# Searching crystals that contain titanium for a given formation energy

Question: which of 12 crystals that contain titanium has a formation energy of -0.4837 eV/atom, within 0.1000 eV/atom? We calculate the formation energy with PBEsol in the unnamed plane-wave code, one candidate at a time.

For every candidate, the volume per atom is available from earlier calculations. They are listed below.

```
candidate           volume per atom (Å³)
Ti2GeC (P6_3/mmc)                   13.0
Zr2HfTiN4 (I-4m2)                   11.2
TiMo3 (Pm-3n)                       15.5
TiGe (I-4m2)                        16.5
Sr2TiTaO6 (P4/mmm)                  12.4
HfTiMo2Si8 (Pm)                     14.5
ScTiO3 (Pmn2_1)                      9.6
Ti2Co2SiGe (P-6m2)                  13.2
TiCuRhW (P4mm)                      14.1
Ti2CuRh (P4mm)                      14.2
Ti2CuAuSi4 (P-4m2)                  14.2
Ti4V2CN (P-3m1)                     12.7
```

Earlier results on crystals that contain titanium link the two properties. Where the volume per atom is larger, the formation energy is mostly higher as well, and this guides which candidate to try.

First candidate: TiGe. Its formation energy comes out at -0.3627 eV/atom. Too high, so we go to a smaller volume per atom: TiMo3 (15.5 Å³), which gives -0.0013 eV/atom. TiMo3 moves us away from the target instead of toward it. The volume per atom alone does not settle it. We go on searching. Since that is too high, we pick a crystal with a smaller volume per atom, namely HfTiMo2Si8 at 14.5 Å³. It gives -0.4345 eV/atom. This is the crystal that was sought, with a value matching -0.4837 eV/atom.